Pressure required for a given density of Al5CoRh4 (P4/m)

Target: a density of 7.646 g/cm³ for Al5CoRh4 (P4/m), within 0.030 g/cm³. Variable: pressure. Method: MACE-MPA-0 in MACE 0.3.16. The available settings are restricted to 0, 5, 10 and 20 GPa.

The first run, at 20 GPa, gives 8.264 g/cm³. 10 GPa is chosen next because the value so far is too high and pressure raises the density. It gives 7.972 g/cm³. By a linear estimate through the last two points, the target lies at about -1.2 GPa. The next run uses 0 GPa and yields 7.631 g/cm³. This meets the target of 7.646 g/cm³ within the tolerance, and the search is complete after three runs.